Using PET-OMAD-S in UPET, we look for the share of Sb replaced by As at which Al3GaSb4 (P-43m) has a bulk modulus of 47.26 GPa, give or take 1.00 GPa. The settings we can compute are limited to 0, 25, 50, 75 and 100 %.

The first run, at 50 %, gives 56.52 GPa. We are above the target but do not yet know which way to go, so we also run at 25 %. That gives 53.63 GPa.

We are getting closer but have not reached the target yet, so we continue to 0 %, which gives 47.13 GPa. That is inside the tolerance for a target of 47.26 GPa, so we stop after three runs. For reference, interpolation between the runs gives about 0.5 % for exactly 47.26 GPa.